Locating the biaxial strain in the (0001) plane at which FeCoNi2 (R-3m) reaches a target mean nearest-neighbour distance

We search for the biaxial strain in the (0001) plane at which the mean nearest-neighbour distance of FeCoNi2 (R-3m) reaches 2.441 Å within 0.002 Å, using PBEsol calculations in VASP 6.6.1. The available settings are limited to -1.5, -1, -0.5 and 0 %.

Our starting point is 0 %, with a result of 2.455 Å. We know that stretching a crystal usually moves its atoms apart. As the present value is too high, the search continues with −1 % and obtains 2.430 Å. The last two runs define a straight line that meets the target at about −0.56 %. We therefore calculate at −0.5 %, the nearest option, which gives 2.442 Å. This value is within the tolerance, which ends the search.